Target for this search: a work function of 4.890 eV, within 0.050 eV, among 12 films with (100) faces. Candidates are calculated in turn with PBEsol in GPAW. Earlier calculations already provide mean nearest-neighbour distance for all candidates, summarised in this table.

| candidate | crystal structure | film | mean nearest-neighbour distance (Å) |
|---|---|---|---|
| NbWO4(100) | P-42_1m | 7.4 Å | 1.9327 |
| Ba3Ge2(100) | P4_32_12 | 9.4 Å | 2.9901 |
| Y3Au2(100) | P4/mbm | 12.1 Å | 2.9109 |
| Be3Ni(100) | I4/mmm | 9.4 Å | 2.1813 |
| TaW2Mo2(100) | C2/m | 6.5 Å | 2.6230 |
| LaRhSi3(100) | I4mm | 8.5 Å | 2.5143 |
| GaSb(100) | I-4m2 | 5.5 Å | 2.8834 |
| Hf2GaSi(100) | Pmn2_1 | 5.6 Å | 2.6130 |
| AuBiTe4(100) | P2/m | 17.6 Å | 2.8000 |
| NbAl3(100) | I4/mmm | 3.8 Å | 2.6400 |
| GaNi2As(100) | Pmn2_1 | 5.1 Å | 2.3108 |
| LiIr3(100) | Imm2 | 8.0 Å | 2.5404 |

For films with (100) faces, earlier results indicate that work function mostly falls where mean nearest-neighbour distance is larger. The search uses this to pick candidates.

For the first candidate, GaNi2As(100), the work function comes out at 4.770 eV. Too low. Next is Be3Ni(100), whose mean nearest-neighbour distance of 2.1813 Å is smaller, with a result of 4.753 eV. Contrary to the rule of thumb, the value for Be3Ni(100) lies further off, so mean nearest-neighbour distance does not settle everything. The search goes on from here. Since the result is too low, NbWO4(100) is chosen next for its smaller mean nearest-neighbour distance of 1.9327 Å, and it gives 4.861 eV. Here the result is within the tolerance around the target 4.890 eV, so this is the crystal sought.